The question is at what strain along [100] under uniaxial stress the volume per atom of AlB2PN2 (I-4m2) equals 9.23 Å³, give or take 0.01 Å³. Each run is a PBEsol calculation in VASP. The available settings are -3.6, -2.4, -1.2 and 0 %, and no others.

A first run at 0 % comes out at 9.30 Å³.

So far the result is too high. We know that stretching a crystal usually gives it more volume. That points to −1.2 %, which gives 9.23 Å³.

This meets the target, and we stop.